Runs with rSCAN in VASP determine at which pressure the lattice parameter c of TaO2 (P4_2/mnm) equals 2.8288 Å, within 0.0020 Å. The available runs cover 0, 3, 6 and 9 GPa and no other settings.

At 0 GPa, the first calculation yields 2.8623 Å. The value so far is too high. Since pressure usually shortens the lattice parameters, the search moves to 6 GPa, which gives 2.8402 Å.

The last two runs, joined by a straight line, point to roughly 9.1 GPa. At 9 GPa, the nearest available setting, the result is 2.8298 Å. The result matches the target of 2.8288 Å within the tolerance, and the search stops after three runs.